The goal is to find, among 11 films that contain carbon, one with an ionisation energy of 5.4 eV to within 0.1 eV. We compute the ionisation energy candidate by candidate, using r2SCAN in VASP. These calculations start from structures relaxed earlier with another method, namely PBEsol.

Earlier calculations have the band gap for all the candidates, listed below.

```
candidate       crystal structure             film  band gap (eV)
NaC(110)                 I4_1/acd           11.8 Å          3.498
Mg3NiC4(010)                 Immm            8.6 Å          0.342
SiSnC2(11-20)                 R3m           10.0 Å          0.599
Si4GeC(11-20)                P3m1            3.6 Å          0.655
NbSi2C3(11-20)               P3m1            6.3 Å          0.225
Al2TeC(11-20)                 R3m            9.1 Å          0.723
SiC(110)              zinc blende  6.2 Å, H-capped          2.853
Si2GeSnC2(010)                 Cm            3.4 Å          1.578
VAlC2(11-20)                  R3m            9.8 Å          0.894
Li2CO3(001)                  C2/c            8.4 Å          5.827
CO2(0001)                  P3_121            4.6 Å          6.096
```

Here is what guides the choice: among films that contain carbon, a larger band gap mostly goes with a higher ionisation energy, going by earlier results.

Starting with Si2GeSnC2(010), we get an ionisation energy of 5.2 eV. The result lies below the target. The next candidate therefore has a larger band gap, namely SiC(110) at 2.853 eV, and gives 5.4 eV. That matches 5.4 eV, so the search ends here after two runs.